The aim was to find the biaxial strain in the (100) plane that brings the density of TiPd (Pmma) to 8.421 g/cm³, within a tolerance of 0.020 g/cm³, on the basis of PET-MAD-S 1.6 calculations carried out in UPET. Runs can be carried out only at -1.2, 0, +1.2 and +2.4 %, with no intermediate settings.

The first run, at +1.2 %, gives 8.193 g/cm³.

It is known that stretching a crystal usually lowers its density. As the value reached so far is too low, the search moves to the side this points to, where 0 % gives 8.297 g/cm³.

The linear estimate based on the last two runs is about -1.4 %, and the closest setting that can be used, -1.2 %, gives 8.421 g/cm³.

The value is within the tolerance, which ends the search.